### Setting the density of states near the Fermi level of ZrHf2V (Imm2) by biaxial strain in the (001) plane

At what biaxial strain in the (001) plane does the density of states near the Fermi level of ZrHf2V (Imm2) reach 1.432 states/eV per atom, within 0.004 states/eV per atom? Calculations with PBE in GPAW answer this. The available settings are -1, -0.5, 0, +0.5 and +1 %. No others can be computed.

The first setting tried is 0 %. It yields 1.377 states/eV per atom. The value is too low. One run cannot tell the direction. We try -0.5 % next and get 1.364 states/eV per atom.

The last step went the wrong way. So we try +1 %, on the other side, and get 1.432 states/eV per atom. Close enough to the target of 1.432 states/eV per atom. The search ends after three runs.